We calculate the Debye temperature of 11 crystals that contain aluminium one after another, with MACE-MPA-0 in MACE 0.3.16, until one lands within 10.0 K of 476.2 K.

The mean atomic mass of every candidate is already known:

| candidate | structure | mean atomic mass (u) |
|---|---|---|
| AlFeBi2O6 | R3 | 59.7 |
| AlGa4As5 | Imm2 | 68.0 |
| Al4B2O | Cm | 20.8 |
| Al2Ga3Sb2As3 | R3m | 73.1 |
| BaZrAl4SiGe3 | Pm | 58.2 |
| LaScAl2O6 | P-3m1 | 33.4 |
| Ta4Al3C6 | P6_3/mmc | 67.4 |
| Al3NiCuPt | P3m1 | 66.4 |
| Al5As2P2N | R3m | 36.1 |
| AlGa5In2As8 | Cm | 75.3 |
| YSc4AlN6 | Cm | 31.6 |

The choice follows a trend seen in earlier results for crystals that contain aluminium. Those with a higher mean atomic mass mostly have a lower Debye temperature.

1. The first candidate is AlGa5In2As8, with a Debye temperature of 266.2 K.
2. The result falls short of the target. We move to a lower mean atomic mass and pick AlFeBi2O6 (59.7 u), which gives 353.3 K.
3. The linear estimate from the last two results is a mean atomic mass of about 37.7 u. The nearest remaining candidate is Al5As2P2N, at 36.1 u, which gives 334.4 K.
4. The rule of thumb fails for Al5As2P2N, whose result lies further from the target. Other factors than the mean atomic mass matter too. Since the value is too low, we choose Al4B2O, whose mean atomic mass is lower at 20.8 u. Its result is 478.0 K.

This crystal meets the target of 476.2 K. The search ends after four runs.